Using r2SCAN in the unnamed code, I calculate the density of one candidate at a time, looking among 9 crystals that contain nitrogen for a value of 9.342 g/cm³ within 0.100 g/cm³. Below, I list the known mean atomic mass of every candidate.

| candidate | mean atomic mass (u) |
|---|---|
| Al2GaB3N6 (P3m1) | 20.01 |
| Si3Ge3N8 (C2) | 29.59 |
| Li3N (ReO3 type) | 8.71 |
| Ga2InBN4 (P3m1) | 40.14 |
| Ti2GaN (R3m) | 44.87 |
| Sc4AlN5 (I4/mmm) | 27.68 |
| Zr2HfN3 (P-3m1) | 67.16 |
| Al2InN3 (P6_3mc) | 35.13 |
| AlBPN (P3m1) | 20.69 |

Among crystals that contain nitrogen, a higher mean atomic mass has mostly gone with a higher density in earlier results. This guides which candidate I try next.

The search begins with Ti2GaN, with a density of 5.771 g/cm³. The result is below the target. Next is Zr2HfN3, whose mean atomic mass is higher at 67.16 u. It gives 9.367 g/cm³. The result is close enough to 9.342 g/cm³. I take this crystal as the answer.